## Selecting from crystals of space group Cm by formation energy

Using rSCAN in VASP, we calculate the formation energy of 10 crystals of space group Cm one at a time until we find one that reaches -1.972 eV/atom within 0.060 eV/atom.

The table below gives the volume per atom of every candidate, taken from earlier calculations.

```
candidate  volume per atom (Å³)
Ta3BiN4O4                14.193
In2AsP                   27.030
Ga4As3P                  22.114
Al4As3P                  22.216
Ta3VN4O4                 12.971
WMoSbAsP2                17.043
WMoSb2P2                 18.129
Ta3SbN4O4                13.528
AlBN2                     8.065
In4As3P                  27.741
```

For crystals of space group Cm, earlier results suggest that the volume per atom and the formation energy tend to rise together: a larger volume per atom mostly comes with a higher formation energy. This helps us choose among the candidates.

The search opens with In2AsP, whose calculated formation energy is -0.372 eV/atom. As the last result is too high, we pick Ta3VN4O4, whose volume per atom of 12.971 Å³ is smaller, and find -1.978 eV/atom. Since this is within the tolerance of the target, this crystal is the one we were looking for.